For CdS (wurtzite), the aim is a volume per atom of 25.986 Å³, within 0.300 Å³. The question is what share of Cd replaced by Zn gets there, and PBE calculations in VASP answer it. Here the choice is restricted: a run can be set up at 0, 33.3, 66.7, 83.3 and 100 %, but nowhere else.

The first run, at 83.3 %, gives 21.083 Å³. Too low, then. To learn which way the value moves, a second calculation at 100 % follows, and it yields 20.195 Å³. Moving that way only made things worse. On the other side, at 66.7 %, the value is 21.976 Å³. The last step went the right way but not far enough, so the next run goes further, to 33.3 %. It gives 23.947 Å³. Heading the right way but not yet there, the next calculation goes on to 0 %. It returns 26.110 Å³. That meets the target within the tolerance, so no further runs are needed.

The table that follows gathers every run in this search, from first to last.

| share replaced (%) | volume per atom (Å³) |
|---|---|
| 83.3 | 21.083 |
| 100 | 20.195 |
| 66.7 | 21.976 |
| 33.3 | 23.947 |
| 0 | 26.110 |